Among 8 crystals that contain ruthenium, the search is for a crystal with a density of states near the Fermi level of 0.53 states/eV per atom, allowing 0.04 states/eV per atom. Each candidate's density of states near the Fermi level is computed in turn with PBEsol in FLEUR. The atomic positions and cell shapes come from a prior relaxation at the PBE level.

For each candidate, the mean atomic mass is available in advance, as shown here.

| candidate | mean atomic mass (u) |
|---|---|
| Sr2RuSnO6 (C2/m) | 49 |
| CoNiRuSi6 (Imm2) | 43 |
| HfRuN2 (P-6m2) | 77 |
| Ru4SiGe (P-6m2) | 84 |
| CoNiPtRu (Pmmm) | 103 |
| TiTaRu2 (P4/mmm) | 108 |
| IrRu4 (I4/mmm) | 119 |
| AlCu2Ru (R-3m) | 64 |

Previous results for crystals that contain ruthenium reveal that the mean atomic mass and the density of states near the Fermi level tend to rise together, those with a higher mean atomic mass mostly having a higher density of states near the Fermi level. This helps to narrow the search.

The first calculation, for AlCu2Ru, yields 0.62 states/eV per atom. Too high, then. Moving to a lower mean atomic mass leads to Sr2RuSnO6 (49 u), for which the calculation returns 0.50 states/eV per atom. This crystal fulfils the requirement, and no further candidates need to be examined.